This section finds the number of layers that gives CuCl (P4_2/ncm) a band gap of 2.122 eV, within 0.010 eV. All runs used LDA as implemented in PySCF. We took the structures from earlier relaxations with PBE+D3(BJ). Only 1, 2, 3 and 4 layers are available as settings for the runs.

The run at 2 layers gives 2.256 eV. This is too high. To find the direction, we made a second run at 3 layers, which gives 2.158 eV. We went further in the same direction, to 4 layers. This gives 2.121 eV. With 2.121 eV at 4 layers, the target is met after three runs.